The lattice parameter a of HfTiO4 (R-3m) should come to 3.464 Å, give or take 0.004 Å. We vary the pressure and compute the lattice parameter a with MACE-MPA-0 in MACE. We can only run the calculations at 0, 5, 10, 15 and 20 GPa.

We start at 0 GPa. The result is 3.521 Å. So far the result is too high. We know that pressure usually shortens the lattice parameters. This points to 5 GPa, which gives 3.500 Å.

A straight line through the last two points gives about 13.6 GPa. The nearest available setting is 15 GPa. It yields 3.463 Å. This lies within the tolerance of the target. The search took three runs.